At which strain along [001] under uniaxial stress does the density of Al2CoIr (P4/mmm) reach 10.109 g/cm³, within 0.006 g/cm³? I answer this question with calculations using PBEsol in GPAW. Calculations are available only at the following settings: 0, +1.2, +2.4 and +3.6 %.

At +3.6 %, the starting point, the result is 10.073 g/cm³. It is known that stretching a crystal usually lowers its density. With the current value too low, this points me towards +2.4 %, where the result is 10.108 g/cm³. That is close enough to 10.109 g/cm³, and the search is complete.